It was to be determined at which pressure the maximum zone-centre phonon frequency without LO shift of Al2Pt (antifluorite) comes to 275.0 cm⁻¹ within 1.0 cm⁻¹. Calculations were performed with UPET 0.3.1 at the PET-OMat-S level. Calculations can be performed only at the following settings: 0, 1.5, 3 and 4.5 GPa.

At 4.5 GPa, a value of 291.2 cm⁻¹ was obtained in the first run.

A value above the target was obtained in the first run, which used a setting at one end of the range. The search is therefore continued on the one remaining side, with 3 GPa. The result is 283.1 cm⁻¹.

According to a straight line through the last two runs, the target lies at about 1.5 GPa. The closest setting available, 1.5 GPa, gave 274.6 cm⁻¹.

The target of 275.0 cm⁻¹ is thus met within the tolerance, and the search is ended after three runs.

The runs are summarized below in chronological order.

| pressure (GPa) | max. phonon at Γ, no LO shift (cm⁻¹) |
|---|---|
| 4.5 | 291.2 |
| 3 | 283.1 |
| 1.5 | 274.6 |